This search covers 11 mercury-doped crystals. The goal is a change in volume per atom of 4.11 %, within 0.20 %. Each candidate is calculated in turn with PBEsol in VASP.

Earlier calculations give the distance to the site's neighbours for every candidate. They are listed here.

| candidate | crystal structure | defect | mean distance to neighbours (Å) |
|---|---|---|---|
| Al2PN | P3m1 | Hg-doped, −0.5% biaxial strain in the (0001) plane, cell of 36 atoms | 2.429 |
| K2AlF5 | P4/mmm | Hg-doped, cell of 32 atoms | 2.157 |
| TlBiSe2 | R-3m | Hg-doped, +2% biaxial strain in the (0001) plane, cell of 28 atoms | 3.118 |
| AlAgS2 | I-42d | Hg-doped, cell of 32 atoms | 2.507 |
| SrAg4BiSb | R3m | Hg-doped, cell of 28 atoms | 3.157 |
| Al2InN3 | P3m1 | Hg-doped, cell of 48 atoms | 2.205 |
| Al5Rh4Ir | P4/m | Hg-doped, cell of 30 atoms | 2.682 |
| AlGaIn3P5 | R3m | Hg-doped, cell of 40 atoms | 2.541 |
| Mg2Cd3Te5 | R3m | Hg-doped, cell of 30 atoms | 2.820 |
| ScIn3N4 | Pm-3m | Hg-doped, cell of 32 atoms | 2.427 |
| Li2ZrTeO6 | R3 | Hg-doped, cell of 40 atoms | 2.169 |

The choice of candidate relies on earlier results for mercury-doped crystals. In those results, the change in volume per atom is mostly smaller where the distance to the site's neighbours is larger.

Candidate one is Hg-doped Al2InN3. Its calculated change in volume per atom is 0.07 %. The value falls short of the target. The search moves to a smaller distance to the site's neighbours. Hg-doped K2AlF5 has 2.157 Å and gives 5.49 %. The value exceeds the target. The search moves to a larger distance to the site's neighbours. Hg-doped Li2ZrTeO6 has 2.169 Å and gives 4.22 %. This crystal reaches 4.11 % within the tolerance. The search stops here.